**Which biaxial strain in the (010) plane gives the in-plane stress we want for WMo3S8 (Pmm2)**

This search looks for the biaxial strain in the (010) plane at which the in-plane stress of WMo3S8 (Pmm2) hits −4.182 GPa to within 0.700 GPa, using MACE-MPA-0+D3(BJ) as implemented in MACE 0.3.16. Runs are possible only at -2, -1, +1 and +2 %.

The first run, at −2 %, gives −8.037 GPa.

The value so far is too low. Since more stretching needs more tensile stress, the next setting to try is −1 %, which gives −3.776 GPa. The result lies within the tolerance, and we stop the search at this point.